**Finding the share of W replaced by Mn that gives CoWP (Pnma) a chosen net spin moment per atom**

Calculations with PBE in SIESTA 5.4.2 seek the share of W replaced by Mn at which the net spin moment per atom of CoWP (Pnma) equals 1.01 μB, within 0.03 μB. Runs can be made at 25, 50, 75 and 100 % only.

A first calculation at 50 % yields 0.59 μB.

The value is below the target. The direction is not yet known, so a second run follows at 100 %. The result is 1.00 μB. This is close enough to the target. The search took two runs in all.